Which biaxial strain in the (100) plane brings the density of Ga2In2AsN3 (Pmm2) to 6.198 g/cm³, give or take 0.005 g/cm³? The answer comes from MACE-MPA-0 calculations in MACE 0.3.16. At present, the runs are limited to 0, +0.5, +1 and +1.5 %.

First, at +1 %: 6.128 g/cm³. So far the result is too low, and stretching a crystal usually lowers its density. This points to +0.5 % as the next setting. It gives 6.161 g/cm³. A straight line through the last two runs reaches the target at about -0.06 %. The nearest available setting is 0 %, which gives 6.195 g/cm³. That result is close enough to 6.198 g/cm³, and the search stops after three runs.